### Selection by formation energy among crystals that contain zirconium

The formation energy of 11 crystals that contain zirconium is computed candidate by candidate at the PBEsol level in VASP until a value of -2.231 eV/atom within 0.100 eV/atom is obtained. Known values of the mean atomic mass are given for all candidates in the following table.

```json
[
  {"candidate": "Zr2AlIn2CdNi4", "structure": "Amm2", "mean atomic mass (u)": 79},
  {"candidate": "Zr2HfGeO8", "structure": "C222", "mean atomic mass (u)": 47},
  {"candidate": "ZrTiCoNiO6", "structure": "R3", "mean atomic mass (u)": 35},
  {"candidate": "ZrTiTaNiSi4", "structure": "Pm", "mean atomic mass (u)": 61},
  {"candidate": "ZrW2Si2", "structure": "I4/mmm", "mean atomic mass (u)": 103},
  {"candidate": "ZrPd", "structure": "CsCl type", "mean atomic mass (u)": 99},
  {"candidate": "Zr2TiVSi8", "structure": "P2", "mean atomic mass (u)": 42},
  {"candidate": "Ba3Zr3In2N2", "structure": "P-4m2", "mean atomic mass (u)": 94},
  {"candidate": "ZrHfSi4", "structure": "P2/c", "mean atomic mass (u)": 64},
  {"candidate": "Zr2Ti2Si5Ge3", "structure": "C2", "mean atomic mass (u)": 53},
  {"candidate": "ZrHf2GeO8", "structure": "Pmm2", "mean atomic mass (u)": 54}
]
```

In previous results for crystals that contain zirconium, the mean atomic mass and the formation energy tend to rise together, so a higher mean atomic mass is taken to indicate a higher formation energy when candidates are selected.

The first candidate, ZrW2Si2, yields a formation energy of -0.291 eV/atom.

Since this result is too high, a crystal with a lower mean atomic mass is selected next: ZrHfSi4, with 64 u, which gives -0.640 eV/atom.

As the result is too high, ZrTiCoNiO6 is calculated next, its mean atomic mass of 35 u being lower. It yields -2.203 eV/atom.

With this value, the target of -2.231 eV/atom is reached, and this crystal was taken as the answer after three runs.